A screen of crystals of two elements for a chosen minimum direct gap

Among 11 crystals of two elements, the workflow searches for one with a minimum direct gap of 0.84 eV within 0.10 eV. The minimum direct gap is obtained from PBE calculations in Elk, one candidate at a time. The calculations start from structures that were relaxed earlier with LDA. Each candidate's mean atomic mass is already known. The table below lists these values.

| candidate | mean atomic mass (u) |
|---|---|
| GeTe (R3m) | 100 |
| InP (zinc blende) | 73 |
| GaP (zinc blende) | 50 |
| AlN (wurtzite) | 20 |
| AlP (zinc blende) | 29 |
| SnO2 (P4_2/mnm) | 50 |
| SiGe (R-3m) | 50 |
| BP (zinc blende) | 21 |
| AlP (wurtzite) | 29 |
| HfO2 (P4_2/mnm) | 70 |
| BP (wurtzite) | 21 |

Earlier results for crystals of two elements show that those with a higher mean atomic mass mostly have a smaller minimum direct gap. The next candidate is chosen with this in mind. The search begins with AlP (wurtzite), which gives 2.47 eV. The result is above the target. The search therefore moves to a crystal with a higher mean atomic mass, GaP (50 u), which gives 2.07 eV. Since the value is too high, a candidate with a higher mean atomic mass is chosen next. This is InP, whose mean atomic mass is 73 u, and its result is 0.79 eV. This crystal is the one that was looked for, so the search ends here.